The question is which of 12 crystals that contain strontium reaches a mean nearest-neighbour distance of 2.79 Å, within 0.03 Å. Each candidate is calculated in turn, with PBEsol in VASP 6.6.1.

Each candidate's mean atomic mass is already available:

| candidate | mean atomic mass (u) |
|---|---|
| SrHf2SnO6 (Pmm2) | 66 |
| SrGa2Cd2 (I4/mmm) | 90 |
| BaSrHN (Cm) | 60 |
| Sr6ZnRu2O12 (C2/m) | 47 |
| Sr2TiCrO6 (P4/mmm) | 37 |
| Sr3Mo2O7 (I4/mmm) | 47 |
| SrCaAsI (Pmm2) | 82 |
| SrMg2As2 (P-3m1) | 57 |
| BaSrNiMoO6 (F-43m) | 48 |
| SrSn4 (Cmcm) | 112 |
| Sr2ZrNbO6 (P4/mmm) | 46 |
| SrCd3O4 (R-3m) | 61 |

Earlier data on crystals that contain strontium: mean atomic mass and mean nearest-neighbour distance mostly rise together. So a higher mean atomic mass points to a larger mean nearest-neighbour distance. This guides the selection.

First candidate: Sr2ZrNbO6. Its mean nearest-neighbour distance comes out at 2.19 Å. This is too low. The next choice is SrGa2Cd2, whose mean atomic mass is higher, at 90 u. It gives 2.77 Å. The result is within the tolerance. This crystal is the answer. The search took two runs.